### Search for the biaxial strain in the (11-20) plane that gives SiC (P6_3mc) the wanted minimum direct gap

At which biaxial strain in the (11-20) plane does the minimum direct gap of SiC (P6_3mc) reach 3.080 eV, within 0.008 eV? This was determined with PBEsol calculations in VASP 6.6.1. Runs are restricted to -1.6, -0.8, 0, +0.8 and +1.6 %.

Starting at +0.8 %, the calculation yields 3.161 eV. To see which way to move from a value that is too high, the setting is changed to 0 %, where the result is 3.234 eV. The linear estimate based on the last two runs is about +1.69 %. Running at the nearest available setting, +1.6 %, yields 3.082 eV. This lies within the tolerance, so the search ends here.